The question is which share of Nb replaced by Ti brings the lattice parameter c of Nb3Al8 (C2/m) to 10.0162 Å, within 0.0030 Å. Calculations with PET-OMat-S in UPET answer it. The available settings are 0, 33.3, 66.7 and 100 %. No others can be run.

The first run, at 66.7 %, gives 10.0384 Å.

The value exceeds the target. One run cannot show which way to go. A second run at 0 % gives 10.0738 Å.

The result moved away from the target. So the search turns to 100 %, on the opposite side. The result is 10.0154 Å.

The value falls inside the tolerance. The search took three runs in all.

An interpolation between the runs places an exact 10.0162 Å at about 98.8 %.

The table lists every run described above, in the order made.

\begin{tabular}{lr}
\hline
share replaced (\%) & c (Å) \\
\hline
66.7 & 10.0384 \\
0 & 10.0738 \\
100 & 10.0154 \\
\hline
\end{tabular}